# Screening crystals that contain lanthanum for a target minimum direct gap

This search identifies, among 14 crystals that contain lanthanum, a crystal whose minimum direct gap equals 1.659 eV within 0.100 eV, calculating one candidate at a time (RPBE, SIESTA). Before these calculations, each structure was relaxed with PBEsol. Already known for all candidates is the mean atomic mass, shown below.

```
candidate,mean atomic mass (u)
LaYAl2O6 (I-42m),37.8
BaLa3As3S (P-6m2),101.4
La2ScAlO6 (R-3),44.6
LaLuO3 (P-3m1),72.4
LaLuAl2O6 (R32),46.4
LaYTa2O8 (C2),59.8
La2O3 (P-3m1),65.2
KLaO2 (P6_3/mmc),52.5
LaCuSeO (P4/nmm),74.4
CaLa3As3S (P-6m2),89.2
KLaHfTiO6 (F-43m),50.0
SrLa3As3S (P-6m2),95.1
LiLaW2Se8 (I-4),95.4
LaGaO3 (R-3c),51.3
```

For crystals that contain lanthanum, earlier results link a higher mean atomic mass mostly to a smaller minimum direct gap. This guides the selection.

La2ScAlO6 is tried first, with a minimum direct gap of 4.451 eV. Since the value lies above the target, we turn to LaCuSeO, whose mean atomic mass is higher at 74.4 u. It gives 1.714 eV. LaCuSeO meets the target with 1.714 eV, after two runs.